We need the number of layers that brings the band gap of MoTe2 (P6_3/mmc) to 0.987 eV, within 0.010 eV. Runs are made with rev-vdW-DF2 in VASP. The calculations cover 1, 2, 3 and 4 layers. No other settings are available.

First run, at 4 layers: 0.828 eV. The first run used a setting at the end of the range. Its result was too low. Only settings on one side remain. The next run uses 3 layers. It gives 0.872 eV. The change helped but fell short. A run further out, at 2 layers, gives 0.994 eV. The result is close enough to 0.987 eV. The search ends here, after three runs.